Search for the biaxial strain in the (0001) plane that brings the in-plane stress of LiCoO2 (R-3m) to 3.60 GPa, within 0.70 GPa, using PET-OMAD-S calculations in UPET 0.3.1. The available settings are -1.5, -0.75, +0.75 and +1.5 %. No runs are possible between or beyond them.

Starting at +1.5 % gives 6.47 GPa. As the value is too high and more stretching needs more tensile stress, the search moves to +0.75 %. This gives 3.32 GPa.

This is close enough to 3.60 GPa, so the search ends here, after two runs. Interpolated between runs: 3.60 GPa exactly at roughly +0.817 %.